Suppose we need the density of Zn4HgSe2S3 (Cm) to be 5.40 g/cm³, within 0.01 g/cm³. We find the biaxial strain in the (0001) plane that achieves this by calculating with PET-MAD-S 1.6 in UPET at one setting after another. The available settings are -2, -1, 0, +1 and +2 %. Any answer therefore has to be one of these values.

To start, we try −1 %, which gives 5.48 g/cm³. The result so far is too high. Since stretching a crystal usually lowers its density, the next setting should lie on the side that corrects this, so we ran 0 %, which gave 5.40 g/cm³. This meets the target within the tolerance, and the search stops here. All together, two runs were made.